**Effect of strain along [010] under uniaxial stress on the volume per atom of Al4Ni3Pt (Pm)**

Calculations with PBE in VASP 6.6.1 locate the strain along [010] under uniaxial stress that brings the volume per atom of Al4Ni3Pt (Pm) to 13.213 Å³, within 0.008 Å³. Results are available solely for 0, +1, +2 and +3 %.

The first run, at 0 %, gives 13.043 Å³. The result is too low, and because stretching a crystal usually gives it more volume, the correction points toward +1 %. The run there gives 13.101 Å³. A straight line through the last two runs reaches the target at about +2.9 %, and the nearest available setting, +3 %, gives 13.211 Å³. The result matches the target of 13.213 Å³ within the tolerance, so the search ends after three runs.

All runs are summarized below in the order in which they were carried out.

| strain (%) | volume per atom (Å³) |
|---|---|
| 0 | 13.043 |
| 1 | 13.101 |
| 3 | 13.211 |